Calculations with PET-OMat-S in UPET 0.3.1 were used to determine the share of Te replaced by Se at which ZrTe (NiAs type) attains a lattice parameter c of 7.7249 Å, within 0.0090 Å. Only the settings 0, 33.3, 50, 83.3 and 100 % are accessible in the present set of runs.

Starting from 50 %, we obtain 7.7008 Å. To establish a direction after this too-low value, we calculated at 83.3 %, obtaining 7.6184 Å. From a straight line through the two most recent points, the target lies at roughly 40 %. At 33.3 %, the closest setting available, we obtain 7.7463 Å. The search ended without a match. Although the target of 7.7249 Å falls between the results for 33.3 % and 50 %, which are adjacent settings, both lie outside the tolerance. Of the two, 33.3 % comes closest (7.7463 Å). A straight line between them reaches the target at roughly 41 %.

The runs described above are listed below in the order in which they were performed.

```
share replaced (%)	c (Å)
50	7.7008
83.3	7.6184
33.3	7.7463
```